The task is to find, among 14 films that contain tungsten, a crystal with a surface energy of 1.56 J/m², within 0.08 J/m². The surface energy is computed for one candidate after another, using PBEsol in Quantum ESPRESSO.

Earlier calculations give the mean nearest-neighbour distance of each candidate. The table below lists these values.

```
candidate      crystal structure    film  mean nearest-neighbour distance (Å)
NiWO4(001)                  P2/c   9.8 Å                                1.845
TiRh2W(110)               P4/mmm   9.8 Å                                2.599
AgW2(001)                   Fmmm   6.9 Å                                2.694
W2MoN3(11-20)              P-6m2   4.3 Å                                2.075
TiW4(010)                   Fmmm   9.0 Å                                2.681
TiNi4W(100)                 C2/m   3.9 Å                                2.545
WMo2Si6(001)                C222   6.6 Å                                2.518
Nb2WMo(010)                 Cmmm   9.1 Å                                2.708
WO3(100)                  P4/ncc  13.2 Å                                1.793
W2MoSi6(001)                C222   6.6 Å                                2.520
WMo(010)                    Cmme   8.9 Å                                2.657
TiWSi2(100)                 Imm2   6.2 Å                                2.494
NbWC2(110)                P4/mmm   8.8 Å                                2.126
WN(10-10)               wurtzite   7.5 Å                                1.972
```

For films that contain tungsten, earlier results link the mean nearest-neighbour distance to the surface energy. A larger mean nearest-neighbour distance mostly comes with a higher surface energy. The search follows this trend.

We start with TiNi4W(100). The calculation gives 2.90 J/m². Too high. Next comes WN(10-10), with a smaller mean nearest-neighbour distance of 1.972 Å. It yields 1.63 J/m². This lies within the tolerance. The search therefore stops at this crystal.